### Finding the pressure that gives MgZnO2 (P-4m2) the wanted minimum direct gap

Task: find the pressure at which the minimum direct gap of MgZnO2 (P-4m2) reaches 2.171 eV, within 0.010 eV. We answer this with AM05 calculations in ABINIT 10.8.3. You can run the calculation at 0, 4, 8 and 12 GPa, but at no other setting.

The search starts at 0 GPa, with a result of 2.003 eV. The first setting was at the edge of the range. Its result is too low. The remaining settings all lie on one side of it. Next comes 8 GPa, which gives 2.176 eV. This lies within the tolerance. The search took two runs.